Question: at which biaxial strain in the (100) plane does the minimum direct gap of KLaHfTiO6 (Pmm2) reach 2.798 eV, within 0.020 eV? Calculations with PBEsol in VASP answer it. Runs are possible only at -1.2, 0, +1.2 and +2.4 %.

First run at 0 %: 2.484 eV.

That is too low, and one run does not show which way to go, so a second run follows at +1.2 %: 2.635 eV.

A straight line through the two latest runs hits the target at about +2.5 %. At +2.4 %, the nearest available setting, the result is 2.785 eV.

This is within tolerance of the target, so the search ends.